To find a crystal with a Young's modulus of 68.3 GPa (tolerance 10.0 GPa) among 8 crystals of three elements, we calculated candidates individually with PET-MAD-S 1.6+D3(BJ) in UPET 0.3.1. For each candidate, the table below lists the mean nearest-neighbour distance from earlier calculations.

| candidate | structure | mean nearest-neighbour distance (Å) |
|---|---|---|
| Zn2BrCl3 | P3m1 | 2.488 |
| Al2InSb3 | I-4m2 | 2.689 |
| Bi4Te5Se | R3m | 3.053 |
| SiGe5N8 | F-43m | 1.871 |
| SrTiO3 | cubic perovskite | 2.108 |
| MgZn6Se7 | R3m | 2.445 |
| Hg2TeS | P3m1 | 2.621 |
| ScInN2 | I4_1/amd | 2.235 |

Among crystals of three elements, a larger mean nearest-neighbour distance has mostly gone with a lower Young's modulus in earlier results. The search was guided by this relation.

Starting with Hg2TeS, we obtain a Young's modulus of 36.0 GPa. The result falls short of the target. Moving to a smaller mean nearest-neighbour distance, we calculated Zn2BrCl3 (2.488 Å) and obtained 34.6 GPa. Moving away from the target, the result of Zn2BrCl3 shows that the mean nearest-neighbour distance is not the only relevant factor. We continued with further candidates. Next, MgZn6Se7 was chosen for its smaller mean nearest-neighbour distance of 2.445 Å, since the previous value was too low. It yields 71.8 GPa. The target is reached for MgZn6Se7, at 71.8 GPa, after three runs in total.